Our task is to find the biaxial strain in the (0001) plane that brings the mean nearest-neighbour distance of Nb3Br8 (R-3m) to 2.6315 Å, within 0.0009 Å. Each trial is a calculation with PBE+D3(BJ), run in GPAW 26.7.0. Not every setting can be computed. The runs are limited to -1, 0, +1 and +2 %.

The search begins at +1 %, and this run gives 2.6252 Å.

Here the result is too low. Since stretching a crystal usually moves its atoms apart, we can tell where to look rather than guess. The next run uses +2 %, and it yields 2.6313 Å. We are now within the tolerance, and the search is complete.